Crystals of space group Pmm2: a search by Young's modulus

Which of 14 crystals of space group Pmm2 has a Young's modulus of 55 GPa, within 7 GPa? I calculate the Young's modulus with MACE-MPA-0 in MACE, one candidate at a time.

The table below lists the volume per atom of each candidate, taken from earlier calculations.

```
candidate     volume per atom (Å³)
AlGaIn2Sb4                  32.836
KLaHf2O6                    14.124
ZrTiPb2O6                   14.727
Co2AgIr                     13.885
MnCoNi5Pd                   11.805
Fe3Cu5                      12.001
MnFeCo2Ni4                  11.320
Ti3Co2Ni2Si5                14.137
Zr3Co2Ni2Si5                15.767
MnNi6Pt                     11.847
Si11Ge                      20.651
BaZr2PbO6                   15.345
TiVSi2                      13.679
CoNi6Pt                     11.605
```

I choose the candidates using a trend from earlier results: among crystals of space group Pmm2, the Young's modulus is mostly lower where the volume per atom is larger.

I begin the search with ZrTiPb2O6 and obtain 64 GPa. The result is above the target. I therefore choose Zr3Co2Ni2Si5, with a larger volume per atom of 15.767 Å³, and get 123 GPa. This does not follow the rule of thumb: the result for Zr3Co2Ni2Si5 is further from the target. So volume per atom is not everything, and the search goes on. Since the value is too high, I move to Si11Ge, whose volume per atom is larger at 20.651 Å³. The result is 121 GPa. This is too high, so I take a crystal with a larger volume per atom next: AlGaIn2Sb4, whose volume per atom is 32.836 Å³. It gives 54 GPa. It matches the target of 55 GPa within the tolerance, so this is the crystal I was looking for.